# Pressure as a means of setting the lattice parameter a of Mg3ZnO4 (P4/mmm)

The aim here is to find the pressure for which Mg3ZnO4 (P4/mmm) has a lattice parameter a of 2.9330 Å, within 0.0050 Å, using rigid-ion Morse calculations in LAMMPS 22 Jul 2025. Runs are limited to 0, 5, 10 and 20 GPa, and no intermediate settings are available.

The initial calculation at 0 GPa yields 2.9860 Å. Physically, pressure usually shortens the lattice parameters. As the value so far is too high, the next run was made with 5 GPa, which yields 2.9592 Å. Drawing a straight line through the two most recent points gives about 9.9 GPa for the target. The closest setting we can use is 10 GPa, and it yields 2.9358 Å. This agrees with the target of 2.9330 Å within the tolerance, and the search ends after three runs.

All runs mentioned in this section appear in the table that follows, arranged in the order of their execution.

| pressure (GPa) | a (Å) |
|---|---|
| 0 | 2.9860 |
| 5 | 2.9592 |
| 10 | 2.9358 |